**Target volume per atom for TiNb2N3 (Immm): search over strain along [001] under uniaxial stress**

The search looks for the strain along [001] under uniaxial stress that brings the volume per atom of TiNb2N3 (Immm) to 10.482 Å³ within 0.008 Å³, using PBE calculations in the unnamed plane-wave code. Each run must use one of the following settings: -2, -1, 0, +1 and +2 %.

The search starts at 0 % with a result of 10.406 Å³.

So far the value is too low. Given that stretching a crystal usually gives it more volume, +2 % is run next and produces 10.484 Å³.

This is within the tolerance, so the search ends.

By interpolation, the setting for exactly 10.482 Å³ is about +1.95 %.